For Li5PS4Cl2 (Amm2), the strain along [010] under uniaxial stress is varied until the minimum direct gap equals 4.783 eV within 0.005 eV. Each run uses G0W0@PBE in VASP. The crystal structures were relaxed beforehand with r2SCAN. The settings at which a run can be performed are -1.5, -0.75, 0, +0.75 and +1.5 %, and no intermediate values are available.

The first run, at 0 %, gives 4.752 eV. This is below the target. One run does not show which direction raises the value, so a second run is made at -0.75 %. It gives 4.724 eV. A straight line through the two latest results gives about +0.83 %. The nearest setting that can be used is +0.75 %. It gives 4.781 eV. This is within the tolerance of the target, and the search stops after three runs.